A series of LDA calculations in VASP 6.6.1 was undertaken to establish the strain along [100] under uniaxial stress at which the transverse strain of NiPt7Si6Ge2 (Pm) lies within 0.050 % of -0.485 %. Calculations can be carried out only at the following settings: -1.6, -0.8, +0.8 and +1.6 %.

The initial run was made at -0.8 % and produced 0.266 %. It is established that a crystal that is stretched in one direction usually shrinks across it. Given that the value so far is too high, the next setting to examine is +1.6 %, and its result is -0.512 %. The search is therefore complete, having required two runs in total.